Strain along [001] under uniaxial stress and the volume per atom of HfV3Si8 (Amm2): locating a target value

Find the strain along [001] under uniaxial stress for which the volume per atom of HfV3Si8 (Amm2) equals 13.99 Å³, within 0.01 Å³. The calculations use PBE and run in CP2K. A calculation is possible at -1.5, -0.75, 0, +0.75 and +1.5 %, but at no other setting.

At 0 %, the first calculation gives 14.04 Å³. The value so far is too high. We know that stretching a crystal usually gives it more volume. So the next setting is -0.75 %, on the side this points to. It gives 13.99 Å³. That is within the tolerance, and no further run is needed.